# Finding the strain along [100] under uniaxial stress that gives Y4AlPd4Bi (P4/m) a set volume per atom

The aim is to find the strain along [100] under uniaxial stress that gives Y4AlPd4Bi (P4/m) a volume per atom of 22.160 Å³, to within 0.020 Å³. We run calculations with PBE in VASP to find it. Only the following settings are possible for the runs: -3, -1.5, 0, +1.5 and +3 %.

The first run is at 0 %. It gives 22.346 Å³. It is known that stretching a crystal usually gives it more volume. The current value is too high, so the next setting was −3 %. This run gave 22.155 Å³. This is within the tolerance of the target, so the search ends.